For In2TeS4 (I4/m), the share of Te replaced by Se is varied until the lattice parameter c comes to 6.8059 Å, within 0.0006 Å. The calculations use HSE06 in VASP 6.6.1. Calculations are limited to 0, 33.3, 66.7 and 100 %.

The first run, at 0 %, gives 6.8015 Å. Too low at the extreme setting, so the next run moves inward. At 66.7 % the result is 6.8084 Å.

From the last two runs, a linear estimate gives roughly 43 %. The closest setting that can be used is 33.3 %. It yields 6.8056 Å. That meets the target of 6.8059 Å. Search complete.

All runs described above are listed below in the order in which they were made.

| share replaced (%) | c (Å) |
|---|---|
| 0 | 6.8015 |
| 66.7 | 6.8084 |
| 33.3 | 6.8056 |